At what biaxial strain in the (110) plane does the mean nearest-neighbour distance of Sr2ZrSnO6 (P4/m) reach 2.192 Å, within 0.001 Å? Calculations with PET-OMat-S in UPET 0.3.1 answer the question. The calculations could be run only at -1, -0.5, 0, +0.5 and +1 %.

The first run, at 0 %, gives 2.199 Å. The result is too high. Basic physics says that stretching a crystal usually moves its atoms apart. This makes -1 % the sensible next setting. It returns 2.185 Å. A straight line through the last two runs reaches the target at about -0.50 %. The nearest available setting is -0.5 %, which gives 2.192 Å. That counts as a match for 2.192 Å. The search stops after three runs.